We want a crystal among 9 crystals that contain mercury whose volume per atom is 33.02 Å³ to within 0.60 Å³. Each candidate is calculated separately with PET-MAD-S 1.6+D3(BJ) in UPET 0.3.1.

The table lists the known mean atomic mass of every candidate.

```
candidate,mean atomic mass (u)
HgH4C3NCl2 (P-1),30
Be2HgTe2Se (Imm2),92
LiHgP (half-Heusler),80
KHgSe (C2/m),106
HgS (P3_221),116
Cd4HgTe4Se (Imm2),124
Li2MgHgF6 (P4/mmm),35
MgZnHg2S4 (P3m1),77
CdHg4S5 (R3m),108
```

In earlier results on crystals that contain mercury, the volume per atom was mostly larger for those with a higher mean atomic mass. This trend guides the choice.

We begin with KHgSe. Its volume per atom comes out as 30.25 Å³. To raise the value, the next choice has a higher mean atomic mass: Cd4HgTe4Se, with 124 u, giving 33.35 Å³. This crystal is the match, and the search concludes.